To establish the pressure at which the maximum atomic spin moment of Cr2FeS4 (spinel) equaled 3.288 μB to within 0.010 μB, a series of r2SCAN calculations was run in VASP. All calculations used structures previously relaxed with PBE. Only the settings 0, 2, 4 and 8 GPa were available for the calculations.

The first run, at 0 GPa, gave 3.327 μB. With the first result too high at an end of the available range, all remaining candidates lay on a single side. 2 GPa was tried next and gave 3.283 μB. The target of 3.288 μB was thus met within the tolerance, and no further runs were made.